For Ge5Sn (Cm), the pressure is to be found at which the lattice parameter b equals 4.0146 Å within 0.0020 Å. To this end, a series of calculations is performed in CP2K 2026.2 with LDA. Runs were possible at 0, 0.5, 1, 1.5 and 2 GPa only, and the discussion below is confined to these settings.

A first run is made at 0 GPa, yielding 4.0387 Å.

At 1 GPa, the calculation gives 4.0183 Å. This setting was selected because the preceding value was too high and because pressure usually shortens the lattice parameters.

The previous step brought the value closer to the target without reaching it. Continuing in the same direction, a run at 1.5 GPa yields 4.0087 Å.

The search ends without a setting that meets the tolerance. The settings 1 GPa and 1.5 GPa are adjacent, and their results enclose the target of 4.0146 Å, but both lie outside the permitted deviation. The closest result is that of 1 GPa, namely 4.0183 Å. Interpolating linearly between the two gives an estimate of about 1.19 GPa.